### Finding the pressure that gives InGeBi3Te7 (P3m1) a chosen density

The question is which pressure brings the density of InGeBi3Te7 (P3m1) to 7.445 g/cm³, within 0.030 g/cm³. Calculations with r2SCAN+rVV10 in the unnamed plane-wave code answer it. The set of possible settings is limited to 0, 1, 2 and 3 GPa.

The search starts at 0 GPa. The result is 7.215 g/cm³. So far the result is too low. Since pressure raises the density, the next setting is 2 GPa. It gave 7.607 g/cm³. A straight line through the last two results points to roughly 1.2 GPa. The next run uses 1 GPa, the nearest setting. It yields 7.430 g/cm³. This meets the target of 7.445 g/cm³ within the tolerance. The search stops after three runs.

Run log, in order of execution:

| pressure (GPa) | density (g/cm³) |
|---|---|
| 0 | 7.215 |
| 2 | 7.607 |
| 1 | 7.430 |